# A target ionisation energy among films with (110) faces

The task is to identify which of 14 films with (110) faces reaches an ionisation energy of 4.6 eV within 0.1 eV. Calculations with PBEsol in the unnamed code treat one candidate at a time. Earlier calculations give the mean nearest-neighbour distance of each candidate, listed in the following table.

```json
[
  {"candidate": "CuI(110)", "crystal structure": "zinc blende", "film": "19.0 Å", "mean nearest-neighbour distance (Å)": 2.544},
  {"candidate": "La2SeNF(110)", "crystal structure": "C2/m", "film": "15.1 Å", "mean nearest-neighbour distance (Å)": 2.445},
  {"candidate": "HfNF(110)", "crystal structure": "half-Heusler", "film": "16.3 Å", "mean nearest-neighbour distance (Å)": 2.155},
  {"candidate": "LaNbO4(110)", "crystal structure": "C2/c", "film": "4.9 Å", "mean nearest-neighbour distance (Å)": 1.916},
  {"candidate": "ZrO2(110)", "crystal structure": "P2_1/c", "film": "3.6 Å", "mean nearest-neighbour distance (Å)": 1.979},
  {"candidate": "AlWO4(110)", "crystal structure": "C2/m", "film": "14.5 Å", "mean nearest-neighbour distance (Å)": 1.874},
  {"candidate": "Sr2SnO4(110)", "crystal structure": "Cmce", "film": "10.4 Å", "mean nearest-neighbour distance (Å)": 2.136},
  {"candidate": "GaP(110)", "crystal structure": "zinc blende", "film": "3.8 Å", "mean nearest-neighbour distance (Å)": 2.283},
  {"candidate": "BeO(110)", "crystal structure": "P4_2/mnm", "film": "8.2 Å", "mean nearest-neighbour distance (Å)": 1.573},
  {"candidate": "In2GeTe(110)", "crystal structure": "I-42d", "film": "9.0 Å", "mean nearest-neighbour distance (Å)": 2.684},
  {"candidate": "HfO2(110)", "crystal structure": "Pca2_1", "film": "7.2 Å", "mean nearest-neighbour distance (Å)": 2.014},
  {"candidate": "AlP(110)", "crystal structure": "zinc blende", "film": "5.8 Å", "mean nearest-neighbour distance (Å)": 2.342},
  {"candidate": "SnSeS(110)", "crystal structure": "Imma", "film": "5.3 Å", "mean nearest-neighbour distance (Å)": 2.519},
  {"candidate": "Cs2PtBr4F2(110)", "crystal structure": "–", "film": "8 Å, F at the surface", "mean nearest-neighbour distance (Å)": 2.467}
]
```

For films with (110) faces, earlier results indicate that the mean nearest-neighbour distance and the ionisation energy mostly move in opposite directions: a larger mean nearest-neighbour distance tends to accompany a smaller value of ionisation energy. The choice of candidates follows this. The search starts with SnSeS(110), whose ionisation energy comes out as 5.7 eV. Because the result is too high, In2GeTe(110) is calculated next. Its mean nearest-neighbour distance of 2.684 Å is larger, and it yields 4.6 eV. This is the crystal that was looked for, and the search ends.